Target: a volume per atom of 35.775 Å³, within 1.000 Å³. Candidates: 12 crystals of three elements. Method: SevenNet-0 in SevenNet, one calculation per candidate.

The table below gives the known mean atomic mass of each candidate.

```
candidate  structure  mean atomic mass (u)
Ga4As3P         Amm2                  66.8
Sn2TeO5         C2/c                  55.6
ZrHfO4        P2_1/m                  55.6
Tl6BiSb5       P-4m2                 170.3
TbVO4       I4_1/amd                  45.6
NbAl4C4        P-3m1                  27.7
MgCr2O4       spinel                  27.5
MgZn5O6         P3m1                  37.3
Zr2SeN        P4/mmm                  68.9
MnMoB2        I4_1md                  43.1
RbCdBr3     P6_3/mmc                  87.5
Al4Sb3As          Cm                  68.5
```

The choice is guided by a trend seen earlier for crystals of three elements: those with a higher mean atomic mass tend to have a larger volume per atom. The first candidate is Al4Sb3As, with a volume per atom of 28.330 Å³. Since the value falls short, we turn to RbCdBr3, with a higher mean atomic mass of 87.5 u. The result is 35.497 Å³. The candidate RbCdBr3 meets the target with 35.497 Å³, after two runs.